I looked for the strain along [100] under uniaxial stress that gives GaIn3Sb3As (Cm) a volume per atom of 31.13 Å³, allowing 0.02 Å³ either way. The calculations use PBEsol in VASP. The available runs cover -1.5, -0.75, 0, +0.75 and +1.5 % and nothing in between.

At −0.75 % the result is 31.26 Å³.

With the value too high, I used what is known from physics: stretching a crystal usually gives it more volume. That pointed me to −1.5 %, and the run gave 31.14 Å³. This lies close enough to the target of 31.13 Å³, and I stopped after two runs.